# Dependence of the mean nearest-neighbour distance of MgNi2Te3 (P6_322) on biaxial strain in the (0001) plane

At which biaxial strain in the (0001) plane does the mean nearest-neighbour distance of MgNi2Te3 (P6_322) equal 2.713 Å, within 0.001 Å? r2SCAN calculations in the unnamed code are used to answer this. Runs are available at -1.6, -0.8, 0, +0.8 and +1.6 % and at no intermediate or further settings.

Starting at 0 %, the calculated value is 2.727 Å. So far the result is too high. From physics, stretching a crystal usually moves its atoms apart. Accordingly, -1.6 % was run next, and it gave 2.713 Å. The result is within the tolerance, which ends the search. In total, two runs were needed.